We searched 11 films that contain carbon for a crystal whose electron affinity equals 1.36 eV to within 0.10 eV, calculating one candidate at a time with r2SCAN in VASP. The geometries used here were taken from earlier relaxations with PBE. Values of the band gap from earlier calculations are given for all candidates in the table that follows.

\begin{tabular}{lrrr}
\hline
candidate & crystal structure & film & band gap (eV) \\
\hline
SiC(10-10) & P6\_3mc & 10.7 Å, H-capped & 2.957 \\
SiGe2Sn3C6(010) & Cm & 15.3 Å & 0.640 \\
SnC(110) & zinc blende & 9.0 Å, H-capped & 1.953 \\
Al2CS(11-20) & R3m & 3.5 Å & 2.213 \\
Al2CO(11-20) & P-6m2 & 5.2 Å & 2.111 \\
Li3LaSeC(11-20) & P3m1 & 10.1 Å & 1.227 \\
Ag2CO3(001) & P2\_1/m & 15.0 Å & 1.071 \\
Li2CO3(001) & C2/c & 5.8 Å & 5.717 \\
KCaCO3F(11-20) & P-6m2 & 12.9 Å & 4.626 \\
Si4GeC3(010) & Cm & 6.4 Å & 0.811 \\
HfTiC2(10-10) & R-3m & 3.7 Å & 0.592 \\
\hline
\end{tabular}

Earlier results for films that contain carbon had shown a tendency for those with a larger band gap to have a smaller electron affinity, and the search made use of this.

For Al2CO(11-20), the first crystal calculated, the result was 2.87 eV.

The value was above the target. A crystal with a larger band gap, KCaCO3F(11-20) at 4.626 eV, was calculated next and yielded 1.43 eV.

With this result, the crystal that was looked for had been found.